Which of the crystals of space group Pmma reaches a target maximum zone-centre phonon frequency without LO shift

The target is a maximum zone-centre phonon frequency without LO shift of 1102.12 cm⁻¹, with a tolerance of 30.00 cm⁻¹. We compute candidates from 12 crystals of space group Pmma one after the other, using SevenNet-l3i5 in SevenNet. We take the mean nearest-neighbour distance of each candidate from earlier calculations and collect it in the table below.

```
candidate,mean nearest-neighbour distance (Å)
YScAl4,2.8663
NbCd,2.8448
Li2BiSbO4,2.1608
HfCoSi2,2.4345
PtW,2.7544
TiSiO4,1.6889
CuAgSn2,2.7069
LaZrNO2,2.1741
HfPdSi2,2.5691
TaNbN2,2.2249
MnCoTe2,2.5827
CaScAl4,2.8800
```

Among crystals of space group Pmma, a larger mean nearest-neighbour distance has mostly gone together with a lower maximum zone-centre phonon frequency without LO shift in earlier results, and the search makes use of this.

Candidate one is HfPdSi2, which yields 354.21 cm⁻¹. The result lies below the target. We move to a smaller mean nearest-neighbour distance and choose TiSiO4 (1.6889 Å), which yields 1110.30 cm⁻¹. With its value inside the tolerance around the target of 1102.12 cm⁻¹, this crystal completes the search after two runs.